For V2O5 (Pmmn), the aim was to find the pressure at which the maximum zone-centre phonon frequency without LO shift reaches 1024 cm⁻¹, to within 1 cm⁻¹. The calculations were made with PBE+D3(BJ) in the unnamed plane-wave code. Please keep in mind that the runs are restricted to 0, 0.5, 1 and 2 GPa.

The calculation at 2 GPa, the first of the series, gave 1017 cm⁻¹. 1 GPa was tried next, because the first run, made at the end of the range of settings, gave a value that was too low and left candidates on one side only. It gave 1021 cm⁻¹. The last step went the right way but not far enough, so I went further, to 0.5 GPa. It gave 1024 cm⁻¹. As this is within the tolerance, no further runs were needed. The search took three runs in total.

All runs referred to so far appear in the table below, in the sequence in which they were performed.

| pressure (GPa) | max. phonon at Γ, no LO shift (cm⁻¹) |
|---|---|
| 2 | 1017 |
| 1 | 1021 |
| 0.5 | 1024 |